The aim is to identify, among 10 crystals that contain indium, one whose effective hole mass equals 1.0 mₑ within 0.1 mₑ. Each candidate is calculated separately in the unnamed code using PBEsol.

The band gap of each candidate is known from earlier calculations and is listed below.

| candidate | structure | band gap (eV) |
|---|---|---|
| CaGaInTe4 | I-4 | 0.66 |
| InAlN2 | R3m | 0.82 |
| Al3GaInBP6 | Cm | 0.42 |
| Al5In3P8 | Cm | 1.38 |
| AlIn4As3P2 | I-4m2 | 0.37 |
| ScAl2InO6 | I-42m | 1.72 |
| MgAlInO4 | R3m | 2.58 |
| Ga4In3P7 | R3m | 0.76 |
| In4SeS3 | Pm | 0.67 |
| YV2InO8 | I-4 | 2.03 |

The search is guided by earlier results for crystals that contain indium: in these, a larger band gap is mostly accompanied by a larger effective hole mass.

Al3GaInBP6 is taken as the starting candidate, and its effective hole mass is found to be 0.3 mₑ. Too low. The search turns to Ga4In3P7, whose band gap of 0.76 eV is larger, and finds 0.2 mₑ. The result for Ga4In3P7 moved away from the target, contrary to the rule of thumb, which shows that the band gap alone does not decide the outcome. The search continues. With the value too low, Al5In3P8 is chosen next for its larger band gap of 1.38 eV. The calculation returns 0.3 mₑ. This lies below the target. With its larger band gap of 2.03 eV, YV2InO8 is calculated next and gives 2.3 mₑ. A linear estimate from the two most recent results places the target near a band gap of 1.61 eV. The closest remaining candidate is ScAl2InO6 (1.72 eV), which yields 1.0 mₑ. This is close enough to the target of 1.0 mₑ, and the search concludes with this crystal after five runs.